Calculations with WC in PySCF tell us at which pressure the minimum direct gap of LiF (rock salt) equals 10.3 eV within 0.1 eV. The crystal structures come from an earlier relaxation with PBEsol. Only the settings 0, 3, 6 and 12 GPa are available for a run, and the search stays within them.

The search begins at 6 GPa, which gives 9.7 eV. This is too low, and a single run does not show which way to go. A second run at 0 GPa gives 9.1 eV.

The last two runs, joined by a straight line, point to about 12.0 GPa. At 12 GPa, the nearest available setting, we find 10.3 eV. The result falls within the tolerance, which completes the search.